Runs with MS-PBEl in VASP were made to find the pressure at which Se2C (Pa-3) had an effective electron mass of 1.57 mₑ, within 0.02 mₑ. Structural relaxation had been done earlier with r2SCAN+rVV10, and those structures were used as input. Calculations could be carried out only at 0, 0.5, 1, 1.5 and 2 GPa.

At 2 GPa, the first run gave 1.51 mₑ.

A value that was too low came from the first run, which had used the setting at the end of the range. The search therefore continued with 1 GPa on the only side left, and this run gave 1.65 mₑ.

From the last two runs, a linear estimate placed the target near 1.57 GPa. The nearest available setting, 1.5 GPa, gave 1.57 mₑ.

This was within the tolerance of the target, and the search ended after three runs.